We want to know the biaxial strain in the (0001) plane for which the mean nearest-neighbour distance of Ge2BiSb3Te8 (R3m) comes to 3.0085 Å within 0.0008 Å. Calculations with PET-MAD-S 1.6, carried out in UPET, will tell us. The set of possible settings is fixed: runs can be made at -1, -0.5, 0, +0.5 and +1 %, but not at any other value.

A first run at +1 % gives a value of 3.0167 Å.

Our current result is too high, and we know that stretching a crystal usually moves its atoms apart. This tells us which side of the range to search, and the next run, with 0 %, gives 3.0085 Å.

The result is within the accepted tolerance, so we can stop.